## Pressure of PbTe (rock salt) as a function of volume per atom

Below, the volume per atom is varied for PbTe (rock salt) until its pressure lies within 0.2 GPa of -0.4 GPa. The calculations were done in the unnamed code with r2SCAN+D3(BJ). Calculations are available only at the following settings: 31.706, 32.38, 33.73 and 34.404 Å³.

At 33.73 Å³, the first run gives 0.6 GPa.

We know that a smaller volume means a higher pressure. With the value too high, the next run uses 34.404 Å³ and gives -0.3 GPa. Since this is within the tolerance, the search is complete.